Using PBEsol in Quantum ESPRESSO, we determined the pressure required for the band gap of Cs2O (R-3m) to equal 1.77 eV within 0.05 eV. Runs are available at 0, 1.5, 3 and 4.5 GPa and at no other settings.

An initial calculation at 4.5 GPa returned 2.02 eV. An extreme setting was used for the first run, and its value exceeded the target. The remaining candidates therefore all lay to one side of it. Moving to 1.5 GPa gave 1.51 eV. From a linear estimate through the last two runs, the target should be reached at roughly 3.0 GPa. At 3 GPa, the closest accessible setting, the value was 1.79 eV. With this value inside the tolerance, the search was concluded.